Candidates: 12 crystals of space group P-1 that contain oxygen. Wanted: a Young's modulus of 82.8 GPa, allowing 9.0 GPa. Each is calculated in turn with MACE-MPA-0 in MACE.

Earlier calculations already give the volume per atom of every candidate. Listed below.

```
candidate       volume per atom (Å³)
KBaNaSnO4                      17.45
ZrHf3O8                        11.90
Zr2SiSnO8                      11.67
HfSiSn2O8                      10.42
Li2TiCoO4                       9.22
TiSi2GeO8                       9.03
CsKTl2O2                       27.15
CaCd3C4O12                     12.53
Li3ScMo2As2O14                 12.53
LaB2BrO4                       14.52
Hf2TiNbO8                      12.18
BiSbP2O10                      13.75
```

For crystals of space group P-1 that contain oxygen, a larger volume per atom has mostly gone with a lower Young's modulus in earlier results. This guides the choice here. Began with Hf2TiNbO8 and got 220.2 GPa. Since the last result is too high, tried LaB2BrO4 (a larger volume per atom, 14.52 Å³) and got 85.7 GPa. This crystal meets the target of 82.8 GPa. Search ended after two runs.